## Screening crystals of space group I4/mmm that contain silicon by volume per atom

In this exercise, the volume per atom of 8 crystals of space group I4/mmm that contain silicon is calculated one at a time with revPBE in GPAW 26.7.0 until one comes within 0.100 Å³ of 13.142 Å³.

The mean atomic mass of each candidate is already known and is listed below:

```
candidate  mean atomic mass (u)
Co2PtSi6                   53.5
HfCo2Si2                   70.5
Pt2Si                     139.4
Co2NiSi6                   38.3
MoSi2                      50.7
CoNi2Si6                   38.3
LaCo2Si2                   62.6
CoPt2Si6                   68.6
```

Earlier results for crystals of space group I4/mmm that contain silicon show that those with a higher mean atomic mass mostly have a larger volume per atom, and this guides the choice.

Starting with LaCo2Si2, the result is 16.466 Å³.

Too high. A lower mean atomic mass is needed, so Co2NiSi6 (38.3 u) is next, giving 13.175 Å³.

The search among the candidates therefore ends with this crystal, whose result lies within the tolerance.